Screening crystals that contain selenium for their band gap

Using PBEsol+D3(BJ) in GPAW 26.7.0, we calculate the band gap of 11 crystals that contain selenium one by one until a value of 1.37 eV, within 0.06 eV, is found. The geometries entering these calculations come from an earlier relaxation with PBEsol.

As a guide, the following table lists the known mean atomic mass of each candidate.

<table>
<tr><th>candidate</th><th>structure</th><th>mean atomic mass (u)</th></tr>
<tr><td>Mg2Cd4Te5Se</td><td>Cm</td><td>101.3</td></tr>
<tr><td>GeSe2</td><td>Fdd2</td><td>76.9</td></tr>
<tr><td>GeSnSe2S2</td><td>C2</td><td>68.9</td></tr>
<tr><td>Mg2HgTe2Se</td><td>P3m1</td><td>97.2</td></tr>
<tr><td>Mg3Cd3Te5Se</td><td>Cm</td><td>93.9</td></tr>
<tr><td>Zn10TeSe8S</td><td>Cm</td><td>72.3</td></tr>
<tr><td>AlInHgSe4</td><td>I-4</td><td>94.0</td></tr>
<tr><td>BeSe</td><td>zinc blende</td><td>44.0</td></tr>
<tr><td>Sb4Te3Se2S</td><td>Cm</td><td>106.0</td></tr>
<tr><td>Zn4HgSe2S3</td><td>Cm</td><td>71.6</td></tr>
<tr><td>HgPbSeS</td><td>R3m</td><td>129.7</td></tr>
</table>

The search is guided by a trend seen in earlier results for crystals that contain selenium, namely that those with a higher mean atomic mass mostly have a smaller band gap.

The first candidate is Mg2Cd4Te5Se. Its band gap is 0.98 eV.

We are below the target, so a crystal with a lower mean atomic mass comes next. For Mg3Cd3Te5Se, with 93.9 u, the value is 1.38 eV.

Since the result falls within the tolerance, the search ends with this crystal.